### Which of the point defects in crystals that contain tin has the wanted change in volume per atom

Problem: which of 11 point defects in crystals that contain tin has a change in volume per atom of -1.50 %, to within 0.20 %? We calculate the change in volume per atom with GFN1-xTB in tblite, one candidate at a time. The distance to the site's neighbours of every candidate is already known from previous calculations. The values are collected here:

<table>
<tr><th>candidate</th><th>crystal structure</th><th>defect</th><th>mean distance to neighbours (Å)</th></tr>
<tr><td>Si3GeSn</td><td>Cm</td><td>Bi-doped, cell of 30 atoms</td><td>2.6747</td></tr>
<tr><td>SiGe6Sn5</td><td>P3m1</td><td>16.7% As</td><td>2.4785</td></tr>
<tr><td>Si2Sn</td><td>P-3m1</td><td>B-doped, cell of 24 atoms</td><td>2.2166</td></tr>
<tr><td>Si3Ge9Sn4</td><td>P3m1</td><td>8.33% In</td><td>2.6699</td></tr>
<tr><td>Si4Ge7Sn3</td><td>R3m</td><td>14.3% C</td><td>2.2446</td></tr>
<tr><td>Si4Ge3Sn</td><td>Pmm2</td><td>6.25% P, +4.5% biaxial strain in the (010) plane</td><td>2.5482</td></tr>
<tr><td>Si5Sn7</td><td>P3m1</td><td>14.3% Al</td><td>2.5359</td></tr>
<tr><td>Si3Ge2Sn</td><td>P3m1</td><td>Ga-doped, cell of 24 atoms</td><td>2.5337</td></tr>
<tr><td>Si2Ge3Sn7</td><td>P3m1</td><td>14.3% Ga</td><td>2.6358</td></tr>
<tr><td>Si5Ge4Sn3</td><td>P3m1</td><td>11.1% Ga</td><td>2.5031</td></tr>
<tr><td>Si5Sn3</td><td>R3m</td><td>16.7% Sb, +1.6% biaxial strain in the (0001) plane</td><td>2.7102</td></tr>
</table>

Among point defects in crystals that contain tin, a larger distance to the site's neighbours has so far mostly gone with a larger change in volume per atom. This guides the choice of the next candidate.

1. Our first candidate, Si5Ge4Sn3 with 11.1% Ga, gives -0.76 %.
2. The value exceeds the target, so SiGe6Sn5 with 16.7% As, with a smaller distance to the site's neighbours of 2.4785 Å, comes next and gives -1.20 %.
3. The value exceeds the target. Next is Si4Ge7Sn3 with 14.3% C, with a smaller distance to the site's neighbours, namely 2.2446 Å. The calculation gives -8.20 %.

So the search finds nothing. Taken together, the results and the search rule say the distance to the site's neighbours of the wanted crystal should lie between 2.2446 Å and 2.4785 Å. When we check the candidates still left, none lies in that range. For the record, the best result was -1.20 %, for SiGe6Sn5 with 16.7% As.